Finding a set effective electron mass among crystals of three elements

Aim: find which of 12 crystals of three elements has an effective electron mass of 0.958 mₑ, within 0.030 mₑ. The effective electron mass is calculated with PBEsol in VASP 6.6.1, one candidate at a time. The candidates and their minimum direct gap, as known from earlier calculations, are as follows.

```json
[
  {"candidate": "GaAgO2 (R-3m)", "minimum direct gap (eV)": 1.840},
  {"candidate": "TiSi2C3 (P6_3mc)", "minimum direct gap (eV)": 1.097},
  {"candidate": "CdSnS2 (R3m)", "minimum direct gap (eV)": 1.302},
  {"candidate": "Al6Sb5As (Pm)", "minimum direct gap (eV)": 0.670},
  {"candidate": "Ti2SN2 (Cmc2_1)", "minimum direct gap (eV)": 1.393},
  {"candidate": "GaIn2P3 (I-4m2)", "minimum direct gap (eV)": 0.764},
  {"candidate": "Y3Al5N8 (Cm)", "minimum direct gap (eV)": 2.443},
  {"candidate": "Y2CdSe4 (spinel)", "minimum direct gap (eV)": 0.493},
  {"candidate": "LuTaO4 (Pmn2_1)", "minimum direct gap (eV)": 4.511},
  {"candidate": "HfGe3O8 (Immm)", "minimum direct gap (eV)": 1.612},
  {"candidate": "YCuSe2 (P2_1/c)", "minimum direct gap (eV)": 0.832},
  {"candidate": "ZnSeO3 (Pbca)", "minimum direct gap (eV)": 4.056}
]
```

The choice uses a trend seen before in crystals of three elements. Crystals of this kind with a larger minimum direct gap mostly have a larger effective electron mass.

Run 1 is for YCuSe2. It gives 0.215 mₑ.

Too low. So the next candidate has a larger minimum direct gap. This is ZnSeO3, at 4.056 eV. Result: 0.967 mₑ.

This is the crystal we were looking for. No further candidate is needed.